**The density of states near the Fermi level of films with (101) faces that contain phosphorus and the closest match to a target**

Which of 10 films with (101) faces that contain phosphorus has a density of states near the Fermi level of 0.797 states/eV per atom, within 0.020 states/eV per atom? The density of states near the Fermi level is calculated with PBEsol in VASP, one candidate at a time.

The mean nearest-neighbour distance of each candidate is known from earlier calculations and is listed below.

| candidate | crystal structure | film | mean nearest-neighbour distance (Å) |
|---|---|---|---|
| Co10B3P2(101) | – | 8 Å, P at the surface | 2.07 |
| CsMn2P2(101) | I4/mmm | 7.3 Å | 2.48 |
| BaMn2P2(101) | I4/mmm | 7.2 Å | 2.42 |
| LaCo2P2(101) | I4/mmm | 10.6 Å | 2.32 |
| BaCu2AsP(101) | – | 8 Å, P at the surface | 2.48 |
| LaFe2PN(101) | – | 7 Å, N at the surface | 2.07 |
| BaIr2P2(101) | I4/mmm | 7.5 Å | 2.47 |
| LaFe2BiP(101) | – | 7 Å, Bi at the surface | 2.42 |
| CaCo2AsP(101) | – | 7 Å, P at the surface | 2.32 |
| SrCo2P2(101) | I4/mmm | 10.6 Å | 2.33 |

Among films with (101) faces that contain phosphorus, a larger mean nearest-neighbour distance has mostly gone with a lower density of states near the Fermi level in earlier results, and the search uses this as a guide.

For the first candidate, BaCu2AsP(101), the density of states near the Fermi level comes out as 0.358 states/eV per atom.

This is too low, so the next candidate has a smaller mean nearest-neighbour distance: LaCo2P2(101), at 2.32 Å. It gives 0.795 states/eV per atom.

This crystal meets the target of 0.797 states/eV per atom within the tolerance and is the one that was looked for.